### Which crystal to pick among crystals that contain vanadium for a target formation energy

Using r2SCAN in VASP 6.6.1, the formation energy was calculated for one candidate at a time, to find which of 10 crystals that contain vanadium reaches -0.78 eV/atom, within 0.10 eV/atom. The mean nearest-neighbour distance of each candidate is known from earlier calculations and listed below.

| candidate | mean nearest-neighbour distance (Å) |
|---|---|
| NbVC2 (Fd-3m) | 2.142 |
| NbVO4 (P-42_1m) | 1.962 |
| K4NbVAg2S8 (F222) | 2.536 |
| VMn3Al2B4 (Cm) | 1.999 |
| HfTa2NbV2C4 (Pc) | 2.141 |
| SrVInO4 (I4mm) | 2.085 |
| VWSi4 (C2/m) | 2.560 |
| VGa (Cmcm) | 2.528 |
| Zr2NbVO8 (I-4) | 1.957 |
| NbVW2Si5 (Cm) | 2.621 |

For crystals that contain vanadium, previous calculations suggest a simple rule: where the mean nearest-neighbour distance is larger, the formation energy is mostly higher. The next candidate is picked accordingly. Starting with SrVInO4, the calculated formation energy is -2.34 eV/atom. The result lies below the target. We therefore moved to a larger mean nearest-neighbour distance and tried VGa (2.528 Å), which gives -0.18 eV/atom. Above the target, so the search turns to a smaller mean nearest-neighbour distance. For NbVC2, with a mean nearest-neighbour distance of 2.142 Å, the result is -0.60 eV/atom. That is too high, so a crystal with a smaller mean nearest-neighbour distance comes next: HfTa2NbV2C4, with a mean nearest-neighbour distance of 2.141 Å. It gives -0.67 eV/atom. After four runs, the search stops without a match. Going by the results so far and the rule that guided the search, the crystal we want should have a mean nearest-neighbour distance between 2.085 Å and 2.141 Å, but none of the candidates not yet computed falls in that range. The closest result came from HfTa2NbV2C4, at -0.67 eV/atom.